At what share of Ge replaced by Hf does the volume per atom of Ge3SnO8 (P2) reach 11.2 Å³, to within 0.1 Å³? This is answered with a series of PBEsol calculations in VASP. The workflow supports runs at the following settings only: 0, 33.3, 66.7 and 100 %.

We start at 33.3 %, which gives 10.6 Å³. Since the value is too low and one run gives no sense of direction, 100 % is tried next. The result is 12.0 Å³. The last two runs, joined by a straight line, point to about 62 %. Running at the nearest available setting, 66.7 %, gives 11.2 Å³. As this falls within the tolerance, the search is complete after three runs.

The table below lists every run described above, in the order in which it was carried out.

```
share replaced (%),volume per atom (Å³)
33.3,10.6
100,12.0
66.7,11.2
```